# Maximum zone-centre phonon frequency without LO shift of TiPtSi (half-Heusler) and the biaxial strain in the (001) plane required for a given value

This entry determines, by calculations with PBE in Quantum ESPRESSO 7.5, the biaxial strain in the (001) plane that brings the maximum zone-centre phonon frequency without LO shift of TiPtSi (half-Heusler) to 298 cm⁻¹ within 1 cm⁻¹. Calculations are available at the following settings only: -2.4, -1.6, -0.8 and 0 %.

A first run at 0 % gives 282 cm⁻¹. The search began at the end of the range. That first value was too low. So the remaining settings all lie on one side. Next comes -0.8 %, which gives 290 cm⁻¹. Linear estimation from the last two runs suggests -1.60 %. Taking the nearest available setting, -1.6 %, one obtains 298 cm⁻¹. The result meets the target within the tolerance, and the search stops here, after three runs.